Pressure required for a target lattice parameter a of Na3InSe2 (Pmmm)

The pressure is sought at which Na3InSe2 (Pmmm) has a lattice parameter a of 4.071 Å within 0.007 Å. Each run is a PET-OMAD-S calculation in UPET 0.3.1. Calculations are available only at 0, 0.5, 1 and 2 GPa.

First run: 0 GPa, with 4.151 Å.
Because pressure usually shortens the lattice parameters, a value that is too high calls for a move to 1 GPa. That setting gives 4.070 Å.
With 4.070 Å at 1 GPa, the target is reached after two runs.
Interpolated between runs, 4.071 Å corresponds to about 0.988 GPa.